We require a crystal, from 12 crystals that contain aluminium, whose formation energy is −1.933 eV/atom (tolerance 0.100 eV/atom). Each candidate is calculated in turn with the unnamed code at the r2SCAN+D3(BJ)-ATM level.

Known values of mean atomic mass for the candidates are as follows.

```
candidate,structure,mean atomic mass (u)
AlInCdO4,R3m,45.46
NbAlO4,P-1,30.65
AlGaCu2O4,P-3m1,35.97
Al2Ga2InAs5,Imm2,68.28
YAlGaN3,Cc,37.94
LaY3Al4O12,Im-3m,35.28
MgZnAl4O8,F-43m,23.26
AlGa2As2P,P3m1,57.87
AlGaIn4As6,Cm,83.79
Al2O3,R-3c,20.39
Al6As5P,P31m,47.29
Al4C3,R-3m,20.57
```

Among crystals that contain aluminium, a higher mean atomic mass has generally gone with a higher formation energy in earlier results, and the search is steered accordingly.

The first calculation, for MgZnAl4O8, yields −3.107 eV/atom. Next comes YAlGaN3, chosen for its higher mean atomic mass of 37.94 u because the last result was too low, and it yields −1.356 eV/atom. The last two results, joined by a straight line, point to a mean atomic mass of about 33.10 u. LaY3Al4O12, with 35.28 u, is the closest remaining candidate and gives −3.590 eV/atom. This is below the target, so a crystal with a higher mean atomic mass was chosen next: AlGaCu2O4, whose mean atomic mass is 35.97 u. It gives −1.904 eV/atom. This is the crystal sought, and the search ends after four runs.